My aim was to find the pressure for which the band gap of Sr2CaWO6 (Fm-3m) comes to 4.733 eV with an accuracy of 0.005 eV. I did this with HSE06@PBE in GPAW. All structures were taken from an earlier relaxation with PBEsol. The settings available to me were 0, 2, 4, 6 and 8 GPa, and no others.

The first calculation was at 2 GPa, and the result was 4.682 eV. Since the result was too low and a single run did not show the direction, I ran a second calculation at 0 GPa, which gave 4.657 eV. Using the last two runs for a linear estimate, I expected the target at roughly 6.1 GPa. At 6 GPa, the closest setting I had, the result was 4.730 eV. The result is within the tolerance, which ended the search after three runs.